For a set of 15 crystals that contain oxygen, the task is to find one with a density of 2.8 g/cm³, within 0.2 g/cm³. Candidates are calculated one by one with PET-OMAD-S in UPET.

Each candidate's mean atomic mass is known in advance and is given in the following table.

```
candidate                  mean atomic mass (u)
Mg2Zn3O5 (C2/m)                              32
TaNbO5 (Cmmm)                                51
KNaNbSbO6 (F-43m)                            37
CaHgO2 (R-3m)                                68
BaPbO3 (I4/mcm)                              79
SrW2O6 (P-31m)                               61
TaW3O8 (Pmmm)                                72
SiGeO4 (P6_3)                                27
Cs2O (R-3m)                                  94
BaSrHfNbO6 (F-43m)                           59
AlPO4 (P3_121)                               20
TiZnO3 (R3c)                                 32
MgZn2CdO4 (Pm)                               41
BaScO3 (cubic perovskite)                    46
HfTi3O8 (Cmmm)                               38
```

Earlier results for crystals that contain oxygen show that those with a higher mean atomic mass mostly have a higher density. This was used to guide the choice of the next candidate.

Starting with AlPO4, the calculated density is 2.5 g/cm³. Because this is too low, we move to a higher mean atomic mass and calculate SiGeO4, whose mean atomic mass is 27 u. This gives 2.7 g/cm³. The result matches the target of 2.8 g/cm³ within the tolerance, so this crystal is the one sought.